Calculations with vdW-DF-C09 in SIESTA 5.4.2 are used to find the biaxial strain in the (111) plane that brings the strain normal to the plane of AlN (zinc blende) to 0.75 %, within 0.07 %. Calculations are available only at the following settings: -2, -1, +1 and +2 %.

At +2 %, the first run yields -0.71 %. It is known that a crystal that is stretched in a plane usually gets thinner across it. As the value is too low, the search moves to -1 % and obtains 0.37 %. A straight line through the last two runs reaches the target at about -2.1 %. The nearest available setting, -2 %, gives 0.74 %. The value falls inside the tolerance around the target, 0.75 %, and the search ends.